### Which biaxial strain in the (0001) plane gives AgHF2 (R-3m) the wanted volume per atom

Here I determine the biaxial strain in the (0001) plane at which AgHF2 (R-3m) reaches a volume per atom of 13.216 Å³, within 0.007 Å³, by calculation with LDA in CP2K. For the calculations, I am limited to -1, 0, +1 and +2 %.

My first calculation is at 0 %, and the result is 13.261 Å³.

-1 % is the next setting I try, because the value is too high and stretching a crystal usually gives it more volume. It yields 13.218 Å³.

That is close enough to the target of 13.216 Å³, and I stop.